### Looking for a crystal with a chosen effective hole mass among crystals of four elements

My aim was to find a crystal among 11 crystals of four elements with an effective hole mass of 1.214 mₑ, allowing a deviation of 0.050 mₑ. Each candidate was calculated separately with RPBE in SIESTA 5.4.2. All structures were taken from an earlier relaxation with LDA. For each candidate, the band gap is known from earlier calculations, as shown in the following table.

| candidate | structure | band gap (eV) |
|---|---|---|
| NaNbAg2S4 | I-42m | 0.819 |
| YScAl2N4 | I-4m2 | 1.006 |
| Al2Ga2InAs5 | Imm2 | 1.181 |
| Rb4CaCd3Cl12 | Im-3m | 3.190 |
| ScGaIn2O6 | R3 | 2.790 |
| Sc3AlInN5 | I4mm | 0.338 |
| NaAg2AsS4 | I-42m | 1.141 |
| SnPbBi2O6 | R3 | 2.171 |
| BaCaHf2O6 | Pm | 3.549 |
| NaAg2PS4 | I-42m | 2.073 |
| BaCaZr2O6 | Pm | 3.108 |

Since earlier results for crystals of four elements show that a larger band gap mostly means a larger effective hole mass, I used the band gap to decide where to look next.

I started with YScAl2N4, which gave 0.442 mₑ. This was too low, so I chose a crystal with a larger band gap next: SnPbBi2O6, whose band gap is 2.171 eV. It gave 1.305 mₑ. A straight line through the last two results puts the target at a band gap of about 2.048 eV. Of the candidates left, NaAg2PS4 (2.073 eV) comes nearest, and it gave 0.650 mₑ. In the end, the search gave no crystal in the range I needed. My results and the search rule placed the wanted band gap between 2.073 eV and 2.171 eV, and none of the candidates still open to me has a value there. The nearest result I obtained belongs to SnPbBi2O6, with 1.305 mₑ.